**Finding a crystal with a set effective electron mass among crystals of two elements**

Which of these 8 crystals of two elements has an effective electron mass of 0.192 mₑ, within 0.040 mₑ? To answer that, the candidates were calculated one at a time with r2SCAN+D3(BJ) in the unnamed plane-wave code. Here is the band gap of each candidate, taken from earlier calculations:

| candidate | structure | band gap (eV) |
|---|---|---|
| Al2Se5 | C2/m | 1.555 |
| TiO2 | P6_222 | 3.928 |
| TeSe5 | C2 | 0.896 |
| SiF4 | C2/c | 8.909 |
| AsSe2 | C2 | 1.309 |
| InSe | P6_3/mmc | 0.875 |
| In2O3 | R-3c | 1.850 |
| CdI2 | P4_2/nmc | 2.630 |

Earlier results for crystals of two elements show that those with a larger band gap mostly have a larger effective electron mass. That gives a sensible way to choose which candidate to try.

1. The first candidate is AsSe2, and its effective electron mass comes out at 1.112 mₑ.
2. Too high, so the next choice is a crystal whose band gap is smaller. That is InSe, at 0.875 eV, and it comes out at 0.119 mₑ.
3. This is less than the target, which points toward a larger band gap. TeSe5, with 0.896 eV, gives 0.191 mₑ.

This crystal is the answer, since its result is within the tolerance of the target.